### Finding one of the crystals that contain gallium with the wanted formation energy

The question for this part of the work was which of 14 crystals that contain gallium reaches a formation energy of -0.60 eV/atom, within 0.03 eV/atom. We answered it with r2SCAN calculations in VASP 6.6.1, one candidate after another.

The mean atomic mass of every candidate is already known and is listed in the table below.

| candidate | structure | mean atomic mass (u) |
|---|---|---|
| Ga4Si2SeS | I-4 | 55.76 |
| GaInSb2 | Pmn2_1 | 107.02 |
| Al3Ga4Sb7 | R3m | 86.58 |
| GaIn2 | P-62m | 99.79 |
| Al2Ga3N5 | I-4m2 | 33.32 |
| GaPO4 | P3_121 | 27.45 |
| AlGaAsN | P3m1 | 46.41 |
| ScGa2InN4 | P4mm | 44.41 |
| Li2AlGaTe2Se2 | P1 | 65.47 |
| YGaIn4N6 | P3 | 58.50 |
| ZrGaAu | half-Heusler | 119.31 |
| Ga3As2P | P3m1 | 65.00 |
| Ga4Pt | I4/mmm | 94.79 |
| AlGa2In2P5 | R3m | 55.09 |

Since earlier work on crystals that contain gallium found that a higher mean atomic mass usually accompanies a higher formation energy, the candidates were chosen with this in mind.

1. Our starting point was AlGa2In2P5, for which the calculation gave -0.47 eV/atom.
2. Since the value lay above the target, the next candidate was AlGaAsN, which has a lower mean atomic mass of 46.41 u, and its calculation returned -0.37 eV/atom.
3. The calculation for AlGaAsN did not follow the rule of thumb and led away from the target, so the mean atomic mass cannot be the whole story. We pressed on with the remaining candidates. With the value above the target, we moved to Al2Ga3N5, whose mean atomic mass of 33.32 u is lower, and found -1.07 eV/atom.
4. Drawing a straight line through the two most recent results points to a mean atomic mass of roughly 42.11 u. Among the candidates left, ScGa2InN4 lies closest, at 44.41 u, and its calculation returned -0.59 eV/atom.

This is the crystal that was sought, so the search ended here after four runs.